This entry records a search for the biaxial strain in the (001) plane at which Ba2ZrTiO6 (P4/mmm) attains a volume per atom of 13.584 Å³ to within 0.030 Å³, using rigid-ion Morse in LAMMPS 22 Jul 2025. Calculations for this entry are available only at -1, 0, +1 and +2 %.

At 0 %, the starting point, the calculation yields 13.766 Å³.

Given that stretching a crystal usually gives it more volume, a result that is too high calls for a move toward −1 %. The run there gives 13.587 Å³.

This meets the target of 13.584 Å³ within the tolerance, and the search is complete.